**Looking among crystals that contain aluminium for a given band gap**

Question: which of the 12 crystals that contain aluminium has a band gap of 0.84 eV, within 0.10 eV? I calculate the band gap with AM05 in Quantum ESPRESSO 7.5, one candidate at a time. Structure relaxation was done earlier, with r2SCAN.

For all candidates the mean atomic mass is known beforehand, as listed here:

```
candidate           mean atomic mass (u)
AlGa2Ag3O6 (C2/m)                   48.8
Sc2AlGa2N5 (R3m)                    32.6
Al5In3N8 (P3m1)                     37.0
NbAl10W (P312)                      45.5
Al3Ga2As3P2 (R3m)                   50.7
Al4CdO7 (C2/c)                      27.7
Ti4AlInC2 (P-6m2)                   44.7
La2ScAlO6 (Fm-3m)                   44.6
TaAlSiGeO8 (I-4m2)                  36.4
AlGaAsN (Cm)                        46.4
Al2GaAg3O6 (C2/m)                   45.3
Al2InAs3 (P3m1)                     65.6
```

Among crystals that contain aluminium, a higher mean atomic mass has mostly gone with a smaller band gap in earlier results, so I let the mean atomic mass guide my choice. The first crystal I calculate is La2ScAlO6, with a band gap of 3.12 eV. The result is too high. Next is Al2InAs3, with a mean atomic mass of 65.6 u, which is higher. It gives 0.78 eV. This is the crystal I was looking for, and the search ends after two runs.